Among 15 crystals that contain chlorine, the search looks for a density of 3.73 g/cm³, within 0.09 g/cm³. Each candidate receives its own calculation with PET-MAD-S 1.6 in UPET.

For every candidate, the mean atomic mass is already known and appears in the table.

| candidate | structure | mean atomic mass (u) |
|---|---|---|
| Cs5RbCl6 | P2/m | 80 |
| Na8Tl2Br2Cl3F5 | Pm | 48 |
| Cs2YCuCl6 | Fm-3m | 63 |
| Cs2InAgCl2F4 | I4/mmm | 64 |
| La2Br3Cl3 | Pm | 78 |
| CdCu6Cl8 | Fm-3m | 52 |
| Cs2Pb2Br3Cl3 | Pmmm | 103 |
| NaAgCl2 | P4/mmm | 50 |
| Rb3Ca2Cl7 | I4/mmm | 49 |
| Cs2GeSnBr2Cl4 | I4/mmm | 76 |
| NaCl | rock salt | 29 |
| Na3ICl2 | P-3m1 | 44 |
| Li4AgCl5 | R-3m | 31 |
| Ag3SCl | R3 | 78 |
| K2SnPbCl6 | P4/mmm | 62 |

Earlier results for crystals that contain chlorine show that those with a higher mean atomic mass mostly have a higher density. This guides the choice of candidates.

1. Starting with NaCl, the search obtains 2.21 g/cm³.
2. Too low. A candidate with a higher mean atomic mass follows, namely K2SnPbCl6 at 62 u, and yields 2.94 g/cm³.
3. The last two results, joined by a straight line, point to a mean atomic mass of about 98 u. Cs2Pb2Br3Cl3 (103 u) lies nearest and gives 4.35 g/cm³.
4. A straight line through the last two results reaches the target at a mean atomic mass near 85 u. Nearest among those left is Cs5RbCl6 (80 u), with a result of 3.84 g/cm³.
5. A linear estimate from the last two results places the target near a mean atomic mass of 75 u. The closest candidate left is Cs2GeSnBr2Cl4, at 76 u, which yields 3.77 g/cm³.

This matches the target of 3.73 g/cm³, and the search ends after five runs.